Choosing the biaxial strain in the (100) plane that gives TiIr2WO8 (Cmm2) a wanted in-plane stress

For TiIr2WO8 (Cmm2), where does the in-plane stress hit 5.3 GPa, to within 0.6 GPa, as we vary the biaxial strain in the (100) plane? We find out with r2SCAN in VASP. We're limited here, because the only settings available for a run are -1, -0.5, +0.5 and +1 %.

Our opening run at +0.5 % yields 2.8 GPa. The value so far is too low, and since more stretching needs more tensile stress, the next setting to try is +1 %, which gives 5.4 GPa. That is within the tolerance of the target, so the search stops here.